**Finding the pressure at which Ta3NbS10 (P4mm) reaches a given mean nearest-neighbour distance**

Consider Ta3NbS10 (P4mm). Calculations with PBE in Quantum ESPRESSO are used to find the pressure at which its mean nearest-neighbour distance equals 2.3169 Å, to within 0.0020 Å. We are restricted to the settings 0, 1, 2 and 4 GPa, and no other runs can be performed.

At 4 GPa, the starting point, the result is 2.2860 Å. At this stage the value is too low. It is known that pressure usually brings the atoms closer together, and so the setting 2 GPa should bring the value closer to the target. The run gives 2.3066 Å. The straight line through the two latest runs meets the target at about 1.0 GPa. Taking the nearest available setting, 1 GPa, we find 2.3180 Å. The result lies within the tolerance, and the search for 2.3169 Å is complete after three runs.